**Adjusting biaxial strain in the (001) plane to reach a target minimum direct gap in Na4SeS (P4/mmm)**

Using PBEsol in FLEUR, runs on Na4SeS (P4/mmm) are made at several values of biaxial strain in the (001) plane until the minimum direct gap comes to 2.146 eV, within 0.006 eV. No settings other than -2, -1, 0, +1 and +2 % could be computed in this series.

The first run, at 0 %, gave 2.171 eV. As the value is too high and the direction is not yet known, a second point was calculated at +1 %. The result was 2.147 eV. The result agrees with the target of 2.146 eV within the tolerance, so no further runs are needed. The search took two runs.